**Finding a target phonon-limited resistivity at 300 K among crystals of space group P-3m1**

We calculate the phonon-limited resistivity at 300 K of 8 crystals of space group P-3m1 one by one with PBEsol in the unnamed plane-wave code until one lands within 0.9 μΩ cm of 33.6 μΩ cm. We already know the Drude plasma energy of each candidate from earlier calculations, listed here.

```json
[
  {"candidate": "HfTaC2", "Drude plasma energy (eV)": 5.003},
  {"candidate": "AgPdSn2", "Drude plasma energy (eV)": 7.009},
  {"candidate": "AuPdSn2", "Drude plasma energy (eV)": 6.895},
  {"candidate": "CuPdSn2", "Drude plasma energy (eV)": 7.289},
  {"candidate": "ZrHf2C3", "Drude plasma energy (eV)": 3.397},
  {"candidate": "Hf2TiC3", "Drude plasma energy (eV)": 3.578},
  {"candidate": "Ru3Si2", "Drude plasma energy (eV)": 6.312},
  {"candidate": "Hf2PC", "Drude plasma energy (eV)": 3.670}
]
```

Earlier results for crystals of space group P-3m1 show that a higher Drude plasma energy mostly goes with a lower phonon-limited resistivity at 300 K. This guides the choice of the next candidate.

1. The first candidate is CuPdSn2, with a phonon-limited resistivity at 300 K of 8.5 μΩ cm.
2. To raise the value, we pick a crystal with a lower Drude plasma energy, HfTaC2 at 5.003 eV. It gives 33.3 μΩ cm.

This crystal fits the target of 33.6 μΩ cm, and the search stops here.